Among 12 crystals of space group P-62m that contain phosphorus, we looked for one with a bulk modulus of 144 GPa, within 5 GPa. The bulk modulus was calculated with PET-OMat-S in UPET, candidate by candidate. We started from earlier results. The table gives the mean nearest-neighbour distance for each candidate.

| candidate | mean nearest-neighbour distance (Å) |
|---|---|
| MgAgP | 2.6391 |
| Ga2Ni6P | 2.3066 |
| TaP | 2.4351 |
| CrFeCo2P2 | 2.2273 |
| Ba2NaLiP2 | 3.0356 |
| V6As5P | 2.4441 |
| LiMgP | 2.5620 |
| CuPdP | 2.3980 |
| MnFeP | 2.2910 |
| CaLiP | 2.7628 |
| FeCoP | 2.2122 |
| MgCuP | 2.4999 |

Among crystals of space group P-62m that contain phosphorus, a larger mean nearest-neighbour distance had mostly gone with a lower bulk modulus in earlier results. We used this to choose. The search began with CrFeCo2P2, which gave 186 GPa. Above the target. A crystal with a larger mean nearest-neighbour distance was needed. We took CuPdP (2.3980 Å), which gave 143 GPa. This crystal met the target of 144 GPa. The search ended.